Using r2SCAN in VASP 6.6.1, we compute the density of 12 crystals of space group Pmm2 one by one until a candidate reaches 3.527 g/cm³ within 0.300 g/cm³.

The table below lists the mean atomic mass, which we know in advance for all candidates.

| candidate | mean atomic mass (u) |
|---|---|
| Hf2NbVN4 | 69.6 |
| Mg2Cd2Te2SeS | 80.0 |
| Zr3TiS8 | 48.2 |
| HfAlCoCu | 82.0 |
| TaNb3Sb2As2 | 106.6 |
| Pd12Sn3Sb | 109.7 |
| ZrTi6TaSi8 | 49.0 |
| Ga2InSbAsP | 80.3 |
| ZrAg5Sn2 | 108.5 |
| WMoSiC | 80.0 |
| MgSnP2C2 | 38.2 |
| Ti2NbWSi4 | 60.6 |

The choice follows a trend from earlier results: among crystals of space group Pmm2, a higher mean atomic mass mostly comes with a higher density.

1. We start with Ga2InSbAsP and obtain a density of 5.226 g/cm³.
2. The result lies above the target, which points to Hf2NbVN4 with its lower mean atomic mass of 69.6 u. It yields 10.821 g/cm³.
3. With Hf2NbVN4, the value moves the wrong way, which shows that factors besides the mean atomic mass matter. We proceed with further candidates. Since the result is too high, the next candidate has a lower mean atomic mass. Zr3TiS8 (48.2 u) gives 3.298 g/cm³.

This crystal is therefore the one we look for, and the search ends.